Question: which of 13 crystals of space group P1 has a mean nearest-neighbour distance of 1.4460 Å, within 0.0600 Å? We calculate the mean nearest-neighbour distance with PBE in GPAW 26.7.0, one candidate at a time. Known beforehand, the mean atomic mass of the candidates:

| candidate | mean atomic mass (u) |
|---|---|
| Cs2Ga2Te3S | 103 |
| TiSiSnO6 | 32 |
| CsSrI3 | 120 |
| Si3Ge2Sn3 | 73 |
| Al5Sb2AsP2 | 52 |
| Be2SiGeAs2P2 | 41 |
| NbWMo2Si4Ge4 | 73 |
| SiGeSn2O8 | 39 |
| CsSrBr3 | 92 |
| CsSrCl3 | 65 |
| Al5GaSb2As4 | 62 |
| Al7Sb3AsP3 | 52 |
| SiGeC2O8 | 21 |

In earlier results for crystals of space group P1, mean atomic mass and mean nearest-neighbour distance mostly rise together: a higher mean atomic mass, a larger mean nearest-neighbour distance. That tells us where to look. CsSrI3 first. Its mean nearest-neighbour distance is 3.4103 Å. Too high, so we go to a lower mean atomic mass: SiGeC2O8 (21 u), which gives 1.4772 Å. That fits, so the search stops with this crystal after two runs.